For GaSe (P-6m2), we search for the biaxial strain in the (0001) plane that gives a maximum zone-centre phonon frequency without LO shift of 316.0 cm⁻¹ within 0.5 cm⁻¹. The runs use PBE+D3(BJ) in GPAW. Calculations are available only at -2.25, -1.5, -0.75 and 0 %.

At -0.75 %, the result is 313.0 cm⁻¹.

The result is too low. To find the direction, we run at -1.5 % and obtain 316.0 cm⁻¹.

This is within the tolerance of the target, so the search stops.